**Finding a crystal with a set maximum zone-centre phonon frequency without LO shift among crystals that contain titanium**

This search covers 10 crystals that contain titanium. It looks for a maximum zone-centre phonon frequency without LO shift of 346.52 cm⁻¹, within 20.00 cm⁻¹. Each run is a PET-OMat-S calculation in UPET for a single candidate. Input data: the bulk modulus of each candidate, from earlier calculations.

```
candidate                 bulk modulus (GPa)
HfTiAg3 (P4mm)                           114
TiTaAl2 (P4/mmm)                         129
HfTi2W3N6 (P3m1)                         310
TiCo2MoSi2 (P2_1/m)                      206
TiSnO4 (Cmmm)                            187
Ti2CoCu (P4mm)                           137
TiNbH4 (R-3m)                            157
Ti2FeNiO6 (R3)                           165
YTiO3 (cubic perovskite)                 179
Hf2TiCN2 (P3m1)                          239
```

For crystals that contain titanium, earlier results link the bulk modulus to the maximum zone-centre phonon frequency without LO shift. A higher bulk modulus mostly means a higher maximum zone-centre phonon frequency without LO shift. Candidates are chosen accordingly. First, HfTiAg3 is tried. Its maximum zone-centre phonon frequency without LO shift is 236.45 cm⁻¹. The value lies below the target. So the next candidate should have a higher bulk modulus. Ti2CoCu is chosen, at 137 GPa. Its result is 291.86 cm⁻¹. By a straight line through the last two points, the target needs a bulk modulus of about 160 GPa. Of the remaining crystals, TiNbH4 is closest with 157 GPa. It yields 1326.59 cm⁻¹. Outcome: no crystal found. Range expected for the bulk modulus: 137 GPa to 157 GPa. This range follows from the results so far and the search rule. No untried candidate lies within it. Closest result: 291.86 cm⁻¹, obtained for Ti2CoCu. Runs made in total: three runs.